**Choosing from point defects in crystals that contain germanium on the basis of maximum gap near the Fermi level**

Candidates are drawn from 9 point defects in crystals that contain germanium, and for each in turn the maximum gap near the Fermi level is calculated with PBEsol in VASP. The aim is a value of 0.639 eV, within 0.080 eV. The distance to the site's neighbours of each candidate is known from earlier calculations and is listed below.

| candidate | crystal structure | defect | mean distance to neighbours (Å) |
|---|---|---|---|
| Si4Ge5Sn | Cm | Bi-doped, cell of 30 atoms | 2.73 |
| GeO2 | P4_2/mnm | Hf-doped, cell of 24 atoms | 2.03 |
| Hf2NiPtGe2 | R3m | Ga-doped, cell of 24 atoms | 2.59 |
| BeCdGe2P4 | I-4 | Ga-doped, cell of 40 atoms | 2.37 |
| SiGeSnN4 | Cm | In-doped, cell of 28 atoms | 2.16 |
| Be2SiGeP4 | I-4 | S-doped, cell of 32 atoms | 2.26 |
| Si3Ge2 | R-3m | B-doped, cell of 30 atoms | 2.12 |
| Zn2SiGeN4 | Pc | 25% Al | 1.93 |
| Si3GeO8 | Immm | Al-doped, cell of 36 atoms | 1.87 |

For point defects in crystals that contain germanium, earlier calculations indicate that the maximum gap near the Fermi level is mostly smaller where the distance to the site's neighbours is larger. The selection of candidates follows this trend.

For In-doped SiGeSnN4, the first candidate, the maximum gap near the Fermi level comes out at 0.958 eV. The result exceeds the target. The next candidate is therefore Ga-doped BeCdGe2P4, whose distance to the site's neighbours is larger at 2.37 Å, and it yields 0.948 eV. The value lies above the target, so Ga-doped Hf2NiPtGe2, whose distance to the site's neighbours of 2.59 Å is larger, is calculated next, giving 0.671 eV. With 0.671 eV, Ga-doped Hf2NiPtGe2 satisfies the target of 0.639 eV, after three runs.